Objective: identify which of 10 crystals that contain molybdenum has a Sommerfeld coefficient of 2.287 mJ/(K²·mol of atoms), within 0.200 mJ/(K²·mol of atoms). The Sommerfeld coefficient is calculated for one candidate at a time with PBEsol+DMFT in w2dynamics 1.1.5 on the bands of Quantum ESPRESSO 7.5. The crystal structures were relaxed beforehand with PBEsol. DMFT describes the paramagnet at 600 K. The quasiparticle mass enhancement of each candidate, known from earlier calculations, is listed below.

```
candidate,structure,mass enhancement
ZrVMoN3,Imm2,1.2
HfMoSi2C4,P3m1,1.1
Al2Mo5,R-3m,1.1
BaMoO3,cubic perovskite,1.5
Ta3MoN2,P3m1,1.1
V3Mo,P4/mmm,1.3
Fe3Mo,Cu3Au type,1.8
Ni3Ag4Mo,R3m,2.3
ZrCrMoN3,Imm2,1.4
W3MoN4,P3m1,1.0
```

Selection rule, valid for crystals that contain molybdenum: a larger quasiparticle mass enhancement mostly indicates a larger Sommerfeld coefficient, according to earlier results.

Run 1, Al2Mo5: 1.763 mJ/(K²·mol of atoms).

Since the value falls short of the target, the search moves to a larger quasiparticle mass enhancement. ZrVMoN3, at 1.2, gives 1.803 mJ/(K²·mol of atoms).

To raise the result, V3Mo is chosen, whose quasiparticle mass enhancement is larger (1.3). Its value is 4.505 mJ/(K²·mol of atoms).

Outcome: no match. Expected range of quasiparticle mass enhancement, derived from the results so far and the search rule: 1.2 to 1.3. Untried candidates within this range: none. Closest computed value: 1.803 mJ/(K²·mol of atoms), for ZrVMoN3. Runs performed: three runs.